Search among films with (001) faces for a target net spin moment per atom

I looked for a crystal among 10 films with (001) faces with a net spin moment per atom of 0.17 μB, within 0.04 μB, calculating the net spin moment per atom for one candidate at a time with PBEsol in the unnamed code. From earlier calculations, I have the following values of mean nearest-neighbour distance for the candidates.

| candidate | crystal structure | film | mean nearest-neighbour distance (Å) |
|---|---|---|---|
| FeNi3Si4(001) | – | 9 Å, Fe at the surface | 2.29 |
| MnFeCo4(001) | – | 8 Å, Mn at the surface | 2.39 |
| Mg4VO5(001) | I4/m | 8.5 Å | 2.10 |
| SrNiO2(001) | Cmcm | 7.4 Å | 2.00 |
| NbNiO4(001) | P2/c | 9.9 Å | 1.86 |
| Co2Cu(001) | P2/m | 12.1 Å | 2.40 |
| Sr2CrO4(001) | I4/mmm | 18.8 Å | 2.08 |
| CoRh2Ru(001) | – | 8 Å, Ru at the surface | 2.52 |
| FeCoMoB4(001) | – | 12 Å, Co at the surface | 1.92 |
| CrB(001) | Cmcm | 8.7 Å | 1.93 |

For films with (001) faces, earlier calculations show that the net spin moment per atom mostly rises with the mean nearest-neighbour distance: a larger mean nearest-neighbour distance usually comes with a larger net spin moment per atom. This guided my choice. The net spin moment per atom of SrNiO2(001), the first candidate, is 0.25 μB. Since the result exceeds the target, the next candidate has a smaller mean nearest-neighbour distance. I took CrB(001) (1.93 Å) and obtained 0.18 μB. With this result, the crystal meets the target value 0.17 μB, and no further candidates were needed.